**Identifying a crystal with a specified minimum direct gap among crystals of space group Pmn2_1**

We looked for a minimum direct gap of 2.142 eV, within 0.100 eV, among 12 crystals of space group Pmn2_1. One candidate at a time was calculated with TPSS in VASP. The crystal structures had been relaxed beforehand with a different method, PBEsol.

Each candidate is listed below with its known mean atomic mass.

```json
[
  {"candidate": "SnSiO4", "mean atomic mass (u)": 35.1},
  {"candidate": "ScHO2", "mean atomic mass (u)": 19.5},
  {"candidate": "Sr2Li2TeC", "mean atomic mass (u)": 54.8},
  {"candidate": "Li3PO4", "mean atomic mass (u)": 14.5},
  {"candidate": "GaCd2AgS4", "mean atomic mass (u)": 66.3},
  {"candidate": "Ba2CdHgSe4", "mean atomic mass (u)": 112.9},
  {"candidate": "AlInAsP", "mean atomic mass (u)": 61.9},
  {"candidate": "FeSeS", "mean atomic mass (u)": 55.6},
  {"candidate": "GaHO2", "mean atomic mass (u)": 25.7},
  {"candidate": "In2TeS", "mean atomic mass (u)": 97.3},
  {"candidate": "Ba2CdHgS4", "mean atomic mass (u)": 89.5},
  {"candidate": "InHO2", "mean atomic mass (u)": 37.0}
]
```

For crystals of space group Pmn2_1, earlier results indicate that the minimum direct gap is mostly smaller where the mean atomic mass is higher. The choice of candidates follows this trend. The first calculation, for Li3PO4, gave 6.431 eV. Since the value was above the target, we chose a crystal with a higher mean atomic mass. The choice was Ba2CdHgS4, at 89.5 u, which gave 1.583 eV. The last result fell short of the target. We therefore moved to a lower mean atomic mass and calculated GaCd2AgS4 (66.3 u), obtaining 1.301 eV. The result for GaCd2AgS4 moved away from the target, against the rule of thumb. So the mean atomic mass is not all that counts. With the result below the target, we turned to Sr2Li2TeC, whose mean atomic mass of 54.8 u is lower. It yielded 0.608 eV. For Sr2Li2TeC, the result went in the wrong direction. The mean atomic mass alone therefore does not settle the outcome. Since the value was below the target, we chose a crystal with a lower mean atomic mass. The choice was GaHO2, at 25.7 u, which gave 3.567 eV. A linear estimate from the last two results places the target near a mean atomic mass of 39.7 u. The closest remaining candidate is InHO2 (37.0 u), which gave 2.169 eV. It is therefore the crystal that was looked for. The search required six runs.